**Target Young's modulus among crystals that contain silicon**

PET-OMat-S calculations in UPET, one candidate at a time, seek a Young's modulus of 382 GPa (within 9 GPa) among 10 crystals that contain silicon. Earlier calculations provide the volume per atom of every candidate, listed below.

| candidate | structure | volume per atom (Å³) |
|---|---|---|
| Ti6SiSnB | P-6 | 15.8 |
| W2SiGeO8 | Cmm2 | 10.5 |
| V2Mo8Si3Ge3 | C2 | 14.5 |
| ZrMnSi2 | Pmn2_1 | 14.7 |
| ZrNb2PdSi4 | Pm | 16.1 |
| ZnSiN2 | R-3m | 8.8 |
| WMoSi4 | Pmmn | 13.6 |
| NaRu3Si2 | P6/mmm | 16.2 |
| Si9Ge | I-4 | 20.7 |
| Mo3Si5Ge | Cm | 13.8 |

Earlier results for crystals that contain silicon show that a larger volume per atom mostly goes with a lower Young's modulus. This guides the choice among the candidates.

1. Starting with Mo3Si5Ge gives 367 GPa.
2. This is too low, so a crystal with a smaller volume per atom comes next: WMoSi4, with 13.6 Å³. It gives 382 GPa.

With the result inside the tolerance of the target, this crystal is the one sought. The search took two runs.